Our task is to find a crystal. It should have a maximum zone-centre phonon frequency without LO shift of 255 cm⁻¹, within 30 cm⁻¹. The candidates are 10 crystals of space group I4/mmm, and we calculate them one by one with r2SCAN in the unnamed plane-wave code. Here is a table of the volume per atom for all candidates. The values come from earlier calculations.

```
candidate   volume per atom (Å³)
As2SeO2                   14.268
Na4LiBr5                  25.287
Pt2BC2                    10.577
Nb3CN2                    10.968
Ba2HfSe2S2                28.912
Ta8Cr                     17.335
YAl4N5                     9.929
SiPb2O4                   13.034
K2Na3Cl5                  26.091
Zr3CN2                    12.401
```

For crystals of space group I4/mmm, a larger volume per atom mostly goes with a lower maximum zone-centre phonon frequency without LO shift. Earlier results show this. It helps us pick the next candidate. The first candidate is As2SeO2. Its maximum zone-centre phonon frequency without LO shift comes out as 444 cm⁻¹. This result is too high. So we pick a crystal with a larger volume per atom. We choose Na4LiBr5, whose volume per atom is 25.287 Å³. It gives 241 cm⁻¹. So this crystal matches the target of 255 cm⁻¹. We can stop the search now.